Which of these 10 crystals that contain nitrogen has a minimum direct gap of 4.0 eV? We accept anything within 0.1 eV and check candidates one by one with PBE+D3(BJ) calculations in CP2K 2026.2. The crystal structures were relaxed beforehand with LDA, and these calculations start from those structures. We don't have to calculate the mean atomic mass. It is already known for all candidates:

| candidate | structure | mean atomic mass (u) |
|---|---|---|
| ZnSiN2 | R3m | 30.4 |
| Al5GaN6 | P31m | 24.1 |
| Ge3N4 | Fd-3m | 39.1 |
| Al2GaInN4 | P-42m | 36.8 |
| RbKH4N2 | Pm | 19.6 |
| Ge2SiN4 | P2_1/m | 32.8 |
| LiSi2N3 | Cmc2_1 | 17.5 |
| SiGeN2O | Cc | 28.9 |
| Ge2SiN4 | Pm | 32.8 |
| GaB2AsN2 | Cm | 32.4 |

To choose the next candidate, we lean on earlier results for crystals that contain nitrogen, which show that those with a higher mean atomic mass mostly have a smaller minimum direct gap. Starting with Ge2SiN4 (P2_1/m), the minimum direct gap is 3.2 eV. With the value below the target, SiGeN2O is tried next for its lower mean atomic mass of 28.9 u. The result is 4.0 eV. So this crystal is the one we wanted, and we are done.